## Setting the pressure to obtain a target lattice parameter a for Zn2CdHg3O6 (P3m1)

In this exercise we ask at which pressure the lattice parameter a of Zn2CdHg3O6 (P3m1) reaches 3.358 Å, within 0.010 Å. We answer the question with PBEsol calculations in CP2K. You are limited to the settings 0, 3, 6, 9 and 12 GPa, and no runs can be made at values in between.

The first calculation, at 0 GPa, yields 3.421 Å. Since the value is too high and pressure usually shortens the lattice parameters, there is no need to test settings on the other side. The next run, at 3 GPa, produces 3.364 Å. The result is within the accepted tolerance, so we can stop.